## The band gap of crystals that contain nitrogen and the choice of a candidate

Among 11 crystals that contain nitrogen, a crystal is sought whose band gap is 2.047 eV, within 0.100 eV. Each candidate is calculated in turn with PBE+D3(BJ), using SIESTA. Before these calculations, the structures were relaxed with PBE, which is not the method used here. Each candidate's mean atomic mass is known beforehand and given in the table.

```
candidate      structure  mean atomic mass (u)
GaIn2As2N          I-4m2                  77.2
Al3Ga3As2N4           Cm                  41.3
Zn2GeSnN4             Pc                  47.3
AlGa7N8             P3m1                  39.2
Si2GeN4               Cc                  26.4
AlN             wurtzite                  20.5
Si2Ge3SnN8            Pm                  36.1
MgZn3Si2Sn2N8         C2                  39.1
GaInN2              R-3m                  53.1
SrCaNCl              R3m                  44.3
Ge3N4             P6_3/m                  39.1
```

Within crystals that contain nitrogen, earlier data show that crystals with a higher mean atomic mass mostly have a smaller band gap. This is used to direct the search. For the first candidate, Ge3N4, the band gap is found to be 1.902 eV. As the value is below the target, Si2Ge3SnN8 is tried next, having a lower mean atomic mass (36.1 u). It yields 2.047 eV. This lies within the tolerance of the target, and the crystal is the one looked for. The search ends after two runs.